Which of these 11 crystals of three elements reaches a band gap of 1.53 eV, within 0.10 eV? Candidates are calculated singly with PBEsol+D3(BJ) in VASP. The structures had been relaxed beforehand with a different method, PBEsol.

The mean atomic mass of each candidate is already known:

| candidate | structure | mean atomic mass (u) |
|---|---|---|
| ZnSnTe2 | R-3m | 110 |
| GaBSb2 | R3m | 81 |
| Si3Ge3N8 | C2 | 30 |
| Al3InCu2 | Fmm2 | 54 |
| Si5GeN8 | R-3m | 23 |
| In2AsN | P3m1 | 80 |
| Cu4PbP10 | R3m | 51 |
| Zn2TeS | P3m1 | 73 |
| K2SnCl6 | Fm-3m | 46 |
| NaZnSb | P4/nmm | 70 |
| SiGeO4 | P321 | 27 |

Guide: in earlier results for crystals of three elements, the band gap is mostly smaller where the mean atomic mass is higher. The first candidate is NaZnSb, with a band gap of 0.00 eV. The result is below the target, so we move to a lower mean atomic mass and take K2SnCl6, at 46 u. Result: 2.36 eV. Linear estimate from the last two results: a mean atomic mass of about 54 u. The closest remaining candidate is Al3InCu2, at 54 u. It gives 0.00 eV. A straight line through the last two results puts the target at a mean atomic mass of about 49 u. Of the crystals left, Cu4PbP10 comes nearest (51 u), and it gives 0.26 eV. The results so far and the rule guiding the search place the mean atomic mass of the wanted crystal between 46 u and 51 u. No untried candidate lies in this range, so the search ends without a match. The closest result was that of K2SnCl6, at 2.36 eV.